This section identifies which of 10 point defects in crystals that contain silicon has a maximum gap near the Fermi level of 4.08 eV, within 0.20 eV. The maximum gap near the Fermi level is calculated for one candidate at a time with r2SCAN in the unnamed plane-wave code.

Values of distance to the site's neighbours for the candidates, obtained in earlier calculations, are collected in the table below.

```
candidate	crystal structure	defect	mean distance to neighbours (Å)
ZnCu2SiS4	Pmn2_1	Se-doped, cell of 32 atoms	2.38
Si3GeO8	P2/m	Al-doped, cell of 48 atoms	1.87
Si3Sn	P-4m2	As-doped, +1.6% biaxial strain in the (001) plane, cell of 32 atoms	2.50
Si3SnC4	P-43m	Bi-doped, cell of 64 atoms	2.16
Si5Ge4Sn	Imm2	S-doped, cell of 50 atoms	2.53
Cd2SiGeO6	R3	Bi-doped, cell of 40 atoms	2.19
SiBiTe3	–	16.7% Sn, sheet	3.12
CdSiP2	I-42d	Bi-doped, cell of 40 atoms	2.77
Si13Sn	R3	B-doped, cell of 28 atoms	2.12
Si3N4	P6_3/m	Li-doped, cell of 42 atoms	1.89
```

In earlier work on point defects in crystals that contain silicon, crystals with a larger distance to the site's neighbours were mostly found to have a smaller maximum gap near the Fermi level. The search uses this tendency to select candidates.

The initial calculation, for Al-doped Si3GeO8, yields 4.89 eV.

The value lies above the target. The search therefore moves to B-doped Si13Sn, with a larger distance to the site's neighbours of 2.12 Å, and obtains 0.57 eV.

A straight line through the last two results places the target at a distance to the site's neighbours of about 1.92 Å. Of the remaining candidates, Li-doped Si3N4 comes closest (1.89 Å) and gives 4.10 eV.

This crystal thus meets the target of 4.08 eV within the tolerance and ends the search after three runs.